### Finding the biaxial strain in the (001) plane at which SiC (zinc blende) attains a chosen volume per atom

Using non-SCC DFTB in DFTB+, I searched for the biaxial strain in the (001) plane at which the calculated volume per atom of SiC (zinc blende) equals 11.03 Å³ to within 0.03 Å³. Calculations can be carried out only at the following settings: 0, +1, +2 and +3 %.

My first run used +2 % and gave a value of 10.86 Å³. Given that stretching a crystal usually gives it more volume, and that the value so far was too low, the appropriate next setting was +3 %. At this setting I found 11.04 Å³. The result agrees with the target within the tolerance, and the search was complete after two runs.